Using r2SCAN in the unnamed plane-wave code, we go through 10 crystals of space group I4mm one at a time, looking for a mean nearest-neighbour distance of 2.87 Å within 0.03 Å.

The mean atomic mass is already known for every candidate, as listed below.

| candidate | mean atomic mass (u) |
|---|---|
| HfNbVN3 | 60.73 |
| LaBC | 53.91 |
| CaZn3Ga | 61.19 |
| GePb3O4 | 94.78 |
| VWO5 | 44.97 |
| CsRbTi4P2C2 | 49.58 |
| BaCuSn3 | 111.40 |
| LaGa3Rh | 90.20 |
| TiAlCu | 46.13 |
| LaRuSi3 | 64.85 |

We can use a trend from earlier results. For crystals of space group I4mm, the mean nearest-neighbour distance is mostly larger where the mean atomic mass is higher.

The first candidate is HfNbVN3, and its mean nearest-neighbour distance comes out as 2.11 Å.

The value is too low. Going to a higher mean atomic mass, the next candidate is BaCuSn3 at 111.40 u, giving 2.86 Å.

Close enough to 2.87 Å. This crystal is the one we were after.